### Setting the minimum direct gap of SrSe (rock salt) by adjusting the pressure

The target is a minimum direct gap of 2.65 eV for SrSe (rock salt), with a tolerance of 0.01 eV, and the setting to be varied is the pressure. The calculations are done with PBE in FLEUR MaX-R8.1. The crystal structures were not relaxed with the method used for the properties but, in a preceding step, with r2SCAN. Runs can be carried out only at 0, 2, 4 and 8 GPa, so the answer has to be found among these settings.

Starting at 0 GPa, the calculation returns 2.80 eV. The search began at one of the two extreme settings, and the value obtained there was too high. This leaves only the settings on a single side as options, and 2 GPa was run next. It gave 2.73 eV. The last two runs define a straight line that crosses the target at about 4.3 GPa. Of the available settings, 4 GPa is closest, and it yields 2.65 eV. This is close enough to the target to end the search, which took three runs in total.